## A search over crystals that contain silicon for a given minimum direct gap

The task is to find, among 16 crystals that contain silicon, a crystal with a minimum direct gap of 2.14 eV, within 0.20 eV. Candidates are calculated one after another with PBEsol+D3 in GPAW. The crystal structures had been relaxed with PBE before these calculations.

The table below lists the candidates together with their mean atomic mass, which is already known.

| candidate | mean atomic mass (u) |
|---|---|
| SnSiO4 (Cmmm) | 35 |
| SiGeO4 (P2_1/c) | 27 |
| Si2GeO6 (C222) | 25 |
| SiSb2O7 (P6_3/m) | 38 |
| Si4SnC5 (P3m1) | 29 |
| MgSiN2 (P3m1) | 20 |
| SiO2 (P4_12_12) | 20 |
| SiO2 (C2/c) | 20 |
| Si3GeO8 (C2) | 24 |
| Si3N4 (P6_3/m) | 20 |
| SiO2 (rutile) | 20 |
| SiC (P6_3mc) | 20 |
| SiP2O7 (P6_3/m) | 20 |
| Si2P2O (Cmc2_1) | 27 |
| SiO2 (P6_222) | 20 |
| SiC (wurtzite) | 20 |

Among crystals that contain silicon, a higher mean atomic mass has mostly been found together with a smaller minimum direct gap in earlier results. The search makes use of this. Starting with Si2GeO6, the minimum direct gap is found to be 4.51 eV. Too high. We move to a higher mean atomic mass and take SnSiO4, whose mean atomic mass is 35 u. The result is 1.77 eV. The result falls short of the target. The next candidate therefore has a lower mean atomic mass: Si4SnC5 (29 u), which gives 2.17 eV. Since this is within the tolerance, this crystal is the one that was looked for.